At what pressure does the lattice parameter c of NiCu (Cmmm) come to 4.042 Å, within 0.005 Å? Calculations with WC in SIESTA answer this. The runs are restricted to 0, 3, 6, 9 and 12 GPa.

At 3 GPa the result is 4.073 Å. It is known that pressure usually shortens the lattice parameters. As the value obtained so far is too high, 9 GPa is chosen next and yields 4.051 Å. A straight line through the last two runs reaches the target at about 11.5 GPa, and the nearest available setting, 12 GPa, gives 4.028 Å. Neither 9 GPa nor 12 GPa, adjacent among the available settings, gives a result within the tolerance of the target value, although the target of 4.042 Å lies between them. The best available is 9 GPa, at 4.051 Å. The straight line joining the two results meets the target at about 10.2 GPa.

A complete list of the runs, in the order made, follows.

```
pressure (GPa)  c (Å)
3               4.073
9               4.051
12              4.028
```